## A target longitudinal speed of sound among crystals of space group Pm that contain germanium

The target is a longitudinal speed of sound of 4.710 km/s, within 0.070 km/s, and the candidates are 11 crystals of space group Pm that contain germanium. Calculations with MACE-MPA-0 in MACE are run for one of them at a time. For each candidate the mean nearest-neighbour distance is known from earlier calculations, and the values are as follows.

```
candidate      mean nearest-neighbour distance (Å)
NiPt5SiGe2                                    2.43
SiGeSn2                                       2.55
Ni2PtRuGe4                                    2.44
PdPtIr2Si2Ge2                                 2.44
Ni2PdPtSi2Ge2                                 2.37
CoPd3Si2Ge2                                   2.41
Pd2Pt2Si3Ge                                   2.46
HfSi4GeN8                                     1.77
Si4Ge3Sn3PbC5                                 2.09
Co2Ni2SiGe3                                   2.33
Ni3IrSiGe3                                    2.37
```

Earlier results for crystals of space group Pm that contain germanium show that those with a larger mean nearest-neighbour distance mostly have a lower longitudinal speed of sound, and this guides the choice. For Co2Ni2SiGe3, the first candidate, the longitudinal speed of sound is 5.619 km/s. That is too high, so we turn to a crystal with a larger mean nearest-neighbour distance: SiGeSn2, whose mean nearest-neighbour distance is 2.55 Å. It gives 3.971 km/s. The straight line through the two most recent results meets the target at a mean nearest-neighbour distance near 2.45 Å. So Pd2Pt2Si3Ge is next, at 2.46 Å, and it gives 4.739 km/s. That matches the target of 4.710 km/s, so this crystal is the one sought.